**Screening crystals that contain germanium for a wanted shear modulus**

This search goes through 12 crystals that contain germanium to find one with a shear modulus of 31.47 GPa, within 3.00 GPa. The shear modulus is calculated for one candidate at a time, using PBEsol in GPAW. The table below lists the volume per atom for each candidate, as found in earlier calculations.

<table>
<tr><th>candidate</th><th>volume per atom (Å³)</th></tr>
<tr><td>Ge4Te3Se (Pm)</td><td>25.2</td></tr>
<tr><td>LiGaGe (half-Heusler)</td><td>17.8</td></tr>
<tr><td>GeSnSeS (Pmc2_1)</td><td>22.6</td></tr>
<tr><td>PdPt5Ge3 (Amm2)</td><td>15.1</td></tr>
<tr><td>GeSb (rock salt)</td><td>23.4</td></tr>
<tr><td>MgGeN2 (P3m1)</td><td>12.0</td></tr>
<tr><td>Zn2GeSnAs4 (I-4)</td><td>23.7</td></tr>
<tr><td>BeCdGe2As4 (I-4)</td><td>22.2</td></tr>
<tr><td>Si2Ge (P-3m1)</td><td>21.0</td></tr>
<tr><td>ZrNiGe (half-Heusler)</td><td>16.4</td></tr>
<tr><td>NbGe2 (I4/mmm)</td><td>15.9</td></tr>
<tr><td>GeSnO4 (P-42_1m)</td><td>10.8</td></tr>
</table>

The choice is guided by a trend seen in earlier results for crystals that contain germanium: the ones with a larger volume per atom mostly have a lower shear modulus. Starting with PdPt5Ge3, we get 42.55 GPa. The result is above the target, so we move to a larger volume per atom and try ZrNiGe, at 16.4 Å³. It gives 87.04 GPa. For ZrNiGe, the value went the wrong way despite the rule of thumb. Clearly the volume per atom does not tell the whole story, but we keep going. To bring the value down, we choose a crystal with a larger volume per atom, namely Ge4Te3Se (25.2 Å³). The result is 32.63 GPa. With 32.63 GPa, Ge4Te3Se is within range of 31.47 GPa. The search needed three runs.